In this example we ask which of 10 crystals of space group I4/mmm that contain oxygen has a density of 3.02 g/cm³, within 0.10 g/cm³. The density is calculated for one candidate at a time, using HSE06 in VASP 6.6.1.

The following table lists the known mean atomic mass of each crystal.

| candidate | mean atomic mass (u) |
|---|---|
| Ca2ZrO4 | 33.6 |
| AlO | 21.5 |
| Ca2GeO4 | 31.0 |
| Ba2ZrO4 | 61.4 |
| ZrPb2O4 | 81.4 |
| Sr2SnO4 | 51.1 |
| Ca2SiO4 | 24.6 |
| Ca2PbO4 | 50.2 |
| InO | 65.4 |
| Sr2PbO4 | 63.8 |

To choose among the candidates, we can draw on earlier results for crystals of space group I4/mmm that contain oxygen. In these, crystals with a higher mean atomic mass mostly have a higher density.

1. Our starting candidate is ZrPb2O4, whose density is found to be 8.63 g/cm³.
2. Because this is too high, the next run is for AlO, a crystal with a lower mean atomic mass (21.5 u). It yields 2.80 g/cm³.
3. From a straight line through the last two results we estimate a mean atomic mass of about 23.8 u. The best match among the remaining crystals is Ca2SiO4 (24.6 u), for which we find 3.85 g/cm³.

In summary, the search closes without a result. The results so far and the guiding rule point to a mean atomic mass between 21.5 u and 24.6 u, but no untried candidate lies in that range. Across three runs, the closest value was 2.80 g/cm³, obtained for AlO.